# Finding the strain along [110] under uniaxial stress at which SiC (zinc blende) reaches a target minimum direct gap

To answer at which strain along [110] under uniaxial stress the minimum direct gap of SiC (zinc blende) reaches 4.553 eV within 0.010 eV, runs with PW91 in GPAW 26.7.0 are carried out. Within this work, runs are possible at 0, +1, +2 and +3 % and at no other settings.

At +3 %, the first run yields 4.293 eV. Because the opening run already used the outermost setting and came out too low, the search could move in one direction only. The next run used +1 %, with the result 4.473 eV. The last two runs, joined by a straight line, place the target at about +0.1 %. At 0 %, the nearest setting to that, the result is 4.554 eV. The tolerance is satisfied at this point, which concludes the search.